Which of 14 molybdenum vacancies has a defect formation energy of 4.66 eV within 0.09 eV? Candidates are calculated one at a time with PBE+D3(BJ) in VASP.

Candidate outward shifts of the neighbours from earlier calculations are tabulated below.

| candidate | crystal structure | defect | mean outward shift of neighbours (Å) |
|---|---|---|---|
| Mo4TeSe4S3 | Pm | Mo vacancy (next to 3 S, 2 Se and 1 Te), cell of 23 atoms | 0.00 |
| MoSe2 | P6_3/mmc | Mo vacancy, cell of 23 atoms | -0.07 |
| WMo3Se2S6 | P3m1 | Mo vacancy (site 1 of 3), cell of 35 atoms | 0.05 |
| TiMoS4 | P-6m2 | Mo vacancy, cell of 23 atoms | 0.04 |
| TaMoTeS3 | P3m1 | Mo vacancy, cell of 23 atoms | 0.02 |
| Mo4SeS7 | Pm | Mo vacancy (site 1 of 4), cell of 23 atoms | -0.02 |
| TiMoSe4 | P-6m2 | Mo vacancy, cell of 23 atoms | -0.02 |
| TaMo3Se2S6 | P3m1 | Mo vacancy (site 3 of 3), cell of 35 atoms | 0.11 |
| NbMo2SnS8 | P-6m2 | Mo vacancy, cell of 35 atoms | 0.19 |
| WMoTeS3 | P3m1 | Mo vacancy, cell of 23 atoms | 0.03 |
| Mo4TeSe7 | Pm | Mo vacancy (site 2 of 4), cell of 23 atoms | -0.08 |
| VMoSe2S2 | P-6m2 | Mo vacancy, cell of 23 atoms | 0.02 |
| WMo3Se8 | P-6m2 | Mo vacancy (site 1 of 2), cell of 35 atoms | -0.03 |
| WMoTe2S2 | P3m1 | Mo vacancy (next to 6 S), cell of 35 atoms | 0.19 |

Among molybdenum vacancies, outward shift of the neighbours and defect formation energy mostly rise together in earlier results: a larger outward shift of the neighbours goes with a higher defect formation energy. The search uses this. The Mo vacancy in TiMoS4 is calculated first. Its defect formation energy is 6.90 eV. The result is above the target, so the next candidate has a smaller outward shift of the neighbours: the Mo vacancy in Mo4TeSe7, at -0.08 Å. It gives 4.64 eV. This crystal is the one sought. The search is complete.